We have 12 crystals that contain gallium and want one with a mean nearest-neighbour distance of 2.45 Å, give or take 0.02 Å. The mean nearest-neighbour distance is calculated with PET-OMat-S, using UPET 0.3.1, for one crystal at a time.

To guide the search we use the mean atomic mass, already known for each candidate and listed below.

| candidate | mean atomic mass (u) |
|---|---|
| GaSe (zinc blende) | 74.35 |
| AlGaInSb3 (Imm2) | 96.13 |
| Li4Ga4SiGe3 (P-43m) | 46.05 |
| Ga2In2Sb3As (R3m) | 101.16 |
| Mn3ZnGa2Co2N2 (Fmmm) | 51.55 |
| Ta3ZnGa (Cmmm) | 135.59 |
| Sr2NbGaN4 (P4mm) | 49.24 |
| Ga3SbN2 (R3) | 59.82 |
| AlGaCu2Te4 (Pc) | 91.77 |
| Ga6Sb2AsP3 (P1) | 69.14 |
| Sc4GaN5 (C2/m) | 31.96 |
| NbCr2Ga (Ama2) | 66.66 |

For crystals that contain gallium, earlier results give a useful rule: the mean atomic mass and the mean nearest-neighbour distance mostly rise together, so a higher mean atomic mass points to a larger mean nearest-neighbour distance. We let this guide the search. We begin with Sc4GaN5, which gives 2.22 Å. That is too low, so we turn to a crystal with a higher mean atomic mass: Ga3SbN2, with 59.82 u. It gives 2.06 Å. With Ga3SbN2, the result moved away from the target although the mean atomic mass pointed the other way. We take this into account and go on. We fell short, so next comes Ga2In2Sb3As, whose mean atomic mass of 101.16 u is higher. Its result is 2.67 Å. A straight line through the last two results puts the target at a mean atomic mass of about 86.25 u. Of the candidates left, AlGaCu2Te4 comes nearest, with 91.77 u, and it gives 2.61 Å. From the last two results, a straight line suggests a mean atomic mass of roughly 66.73 u. Among the candidates still open, NbCr2Ga is closest with 66.66 u. It gives 2.46 Å. This result agrees with 2.45 Å within the tolerance, and the search ends with this crystal after five runs.